### Which pressure gives InCuO2 (R-3m) the volume per atom we want

Using PBEsol in Quantum ESPRESSO, we look for the pressure at which InCuO2 (R-3m) reaches a volume per atom of 13.228 Å³, allowing 0.030 Å³ either way. Runs can only be done at the following settings: 0, 1.5, 3 and 6 GPa.

Starting at 0 GPa, we get 13.568 Å³.

Running 3 GPa next gives 13.245 Å³. The choice of side comes from the fact that pressure lowers the volume per atom, and the value before it was too high. That lands within the tolerance, so we are done after two runs.